The pressure is varied until the mean nearest-neighbour distance of Hf3Ti3C4 (P3m1) lies within 0.0020 Å of 2.1076 Å. The mean nearest-neighbour distance is obtained with PET-OMAD-S in UPET 0.3.1. Only the settings 0, 4, 8, 12 and 16 GPa are available for calculation.

The first run, at 0 GPa, gives 2.1534 Å. The search has so far given a value that is too high. We used the fact that pressure usually brings the atoms closer together to choose the next setting. That setting is 4 GPa. The result is 2.1409 Å.

The last two runs, joined by a straight line, point to about 14.7 GPa. The closest available setting, 16 GPa, gives 2.1089 Å. This result matches the target of 2.1076 Å within the tolerance. The search ends here, after three runs.